**Density search among crystals of two elements**

Task: find which of 10 crystals of two elements has a density of 2.7 g/cm³, within 0.4 g/cm³. Density calculated one candidate at a time with LDA in the unnamed plane-wave code.

Candidates with their known mean atomic mass:

```
candidate,structure,mean atomic mass (u)
La5Mg,P-62m,120
Al2Au,antifluorite,84
SrCd,CsCl type,100
VRu,CsCl type,76
PbS,P6_3mc,120
Hf3N2,R-3m,113
In3Se,Cu3Au type,106
SiO2,P4_12_12,20
Ta3Sb,Pm-3n,166
MgTe,NiAs type,76
```

Among crystals of two elements, those with a higher mean atomic mass have mostly had a higher density in earlier results, so the search uses mean atomic mass as a guide. Began with Ta3Sb, which gives 15.7 g/cm³. Above target, so lower mean atomic mass next: SiO2, mean atomic mass 20 u, gives 2.4 g/cm³. This is the crystal sought. Search closed.